Among 15 crystals that contain hafnium, the one with a mean nearest-neighbour distance of 2.3317 Å is to be found, to within 0.0200 Å. The candidates are calculated one at a time in VASP 6.6.1 with optB88-vdW.

Before the search is started, the mean atomic mass is known for every candidate, as shown below.

| candidate | structure | mean atomic mass (u) |
|---|---|---|
| Hf2CN | R-3m | 96 |
| HfNbN2 | P-6m2 | 75 |
| HfPbSO2 | P4/mmm | 90 |
| Hf2Ge | I4/mcm | 143 |
| HfSe2 | Pa-3 | 112 |
| ZrHf2C3 | P-3m1 | 81 |
| HfMoN2 | P312 | 76 |
| Hf3GeO8 | P-43m | 61 |
| HfS2 | CdI2 type | 81 |
| Hf2CO | R-3m | 96 |
| ZrHfSO | P-6m2 | 79 |
| HfPtSi | half-Heusler | 134 |
| HfTa2NbCo6Ge2 | P3m1 | 94 |
| HfTaC2 | R-3m | 96 |
| Zr2HfN3 | I4/mmm | 67 |

The choice of candidates can be guided by earlier results for crystals that contain hafnium. In those, the mean nearest-neighbour distance was mostly larger when the mean atomic mass was higher.

The calculation is first made for HfMoN2, giving 2.2309 Å.

The value is too low. The next candidate is therefore HfPbSO2, whose mean atomic mass of 90 u is higher, and 2.3341 Å is found for it.

Since the result is close enough to the target, 2.3317 Å, this crystal is taken as the answer.